The question is which of 12 crystals of space group Amm2 has a mean nearest-neighbour distance of 1.605 Å, within 0.040 Å. The mean nearest-neighbour distance is calculated with PET-OMat-S+D3(BJ) in UPET, for one candidate at a time.

The table lists each candidate with its mean atomic mass, which is already known.

| candidate | mean atomic mass (u) |
|---|---|
| CdHg3SeS3 | 111.2 |
| BaCaTi2O6 | 36.9 |
| AlB5N6 | 13.8 |
| Al3InSb4 | 85.4 |
| ScAl3N4 | 22.7 |
| BaMgTi2O6 | 35.3 |
| Sc3AlN4 | 27.2 |
| Cd4TeSeS2 | 90.0 |
| BaSrTi2O6 | 41.7 |
| AlB5P6 | 22.2 |
| In4SbAsP2 | 89.7 |
| GaB5P3N3 | 21.6 |

For crystals of space group Amm2, a higher mean atomic mass mostly goes with a larger mean nearest-neighbour distance. The search uses this as a guide.

1. The search starts with Cd4TeSeS2. It gives 2.598 Å.
2. This lies above the target. A crystal with a lower mean atomic mass is tried next: AlB5N6, at 13.8 u. The result is 1.474 Å.
3. A straight line through the last two results puts the target at a mean atomic mass of about 22.7 u. Of the candidates left, ScAl3N4 comes nearest, at 22.7 u. It gives 1.898 Å.
4. By a linear estimate, the target needs a mean atomic mass of about 16.5 u. Among the remaining crystals, GaB5P3N3 is closest (21.6 u). It gives 1.618 Å.

The value is close enough to 1.605 Å. This crystal is therefore the answer.